## The strain along [110] under uniaxial stress that gives CsRb3H4 (Pm-3m) a chosen volume per atom

At what strain along [110] under uniaxial stress does CsRb3H4 (Pm-3m) have a volume per atom of 27.589 Å³, within 0.020 Å³? PET-OMat-S+D3(BJ) runs in UPET 0.3.1 are used to find out. Runs are possible only at -0.75, 0, +0.75 and +1.5 %.

Run one: 0 %, giving 27.725 Å³.

Because stretching a crystal usually gives it more volume, a value that is too high calls for a move toward -0.75 %. There the result is 27.602 Å³.

Close enough to 27.589 Å³. The search stops after two runs.